**Finding a crystal with a chosen ionisation energy among films that contain tin**

Among 15 films that contain tin, one is sought whose ionisation energy is 9.016 eV within 0.200 eV. Calculations with HSE06@PBE in GPAW 26.7.0 are run on one candidate after another. The structures come from an earlier relaxation with PBEsol. Earlier calculations give the band gap for each candidate:

| candidate | crystal structure | film | band gap (eV) |
|---|---|---|---|
| BaSnO2(010) | P2_1/c | 16.4 Å | 2.564 |
| SrSnS3(010) | Pnma | 5.8 Å | 2.607 |
| SnSiO4(010) | Pc | 10.7 Å | 4.513 |
| Sn7Se5S2(110) | C2/m | 8.1 Å | 1.232 |
| Si2Sn(010) | Imm2 | 12.3 Å, H-capped | 1.157 |
| GeSnO4(010) | P2_1/c | 4.9 Å | 2.773 |
| BaSn2PbS4(010) | – | 12 Å, Pb at the surface | 2.407 |
| MgSnO2(010) | P2_1/m | 5.3 Å | 2.355 |
| Sn2SeS(100) | Pmn2_1 | 4.1 Å | 1.399 |
| Si3Sn(11-20) | R3m | 6.0 Å, H-capped | 2.077 |
| HfSnO4(100) | Cmmm | 6.8 Å | 3.425 |
| Li2SnN2(10-11) | P-3m1 | 5.0 Å | 2.123 |
| Si2Ge3Sn(010) | Imm2 | 12.1 Å, H-capped | 1.167 |
| SiGeSn2O8(010) | Cmm2 | 9.6 Å | 2.457 |
| Zr3Sn3Se2S10(110) | – | 8 Å, Se at the surface | 1.675 |

Among films that contain tin, a larger band gap has mostly gone with a higher ionisation energy in earlier results. That guides the choice here.

The search opens with SrSnS3(010), whose ionisation energy is 6.842 eV. The value falls short, so we pick HfSnO4(100), with a larger band gap of 3.425 eV. Its result is 8.950 eV. That matches 9.016 eV within the tolerance, so this is our crystal.